This search goes through 9 crystals that contain iodine to find an elastic constant C11 of 32.93 GPa within 2.00 GPa. The calculations use PET-MAD-S 1.6 in UPET 0.3.1, one candidate at a time.

We list the mean nearest-neighbour distance of the candidates in the table below. The values are taken from earlier calculations.

| candidate | structure | mean nearest-neighbour distance (Å) |
|---|---|---|
| Cs2InCuI6 | Fm-3m | 3.1152 |
| La2I3Br3 | P-6 | 3.2105 |
| NaAgICl | P4/mmm | 2.9378 |
| Rb2SI3Br3 | R3m | 2.8881 |
| Pd8PI | P-4 | 2.3849 |
| K3SI | R3 | 3.1594 |
| Cs2IBr | P4/mmm | 3.8381 |
| CuAg3I4 | P-43m | 2.6991 |
| ScAs2S4I | P4/mmm | 2.5351 |

Earlier results are available for crystals that contain iodine. They show that the elastic constant C11 mostly falls as the mean nearest-neighbour distance rises, so a larger mean nearest-neighbour distance points to a lower elastic constant C11. This guides the selection.

Candidate 1 is Cs2InCuI6. Its elastic constant C11 is 5.66 GPa. The value lies below the target. The next choice is Rb2SI3Br3, with a smaller mean nearest-neighbour distance of 2.8881 Å. It gives 22.92 GPa. A linear estimate from the last two results places the target near a mean nearest-neighbour distance of 2.7564 Å. The closest remaining candidate is CuAg3I4, at 2.6991 Å, which gives 35.94 GPa. By the search rule and the results so far, the wanted crystal should have a mean nearest-neighbour distance from 2.6991 Å to 2.8881 Å. Among the untried candidates, none has a mean nearest-neighbour distance in this range. The search therefore ends here. The closest result is 35.94 GPa, obtained for CuAg3I4.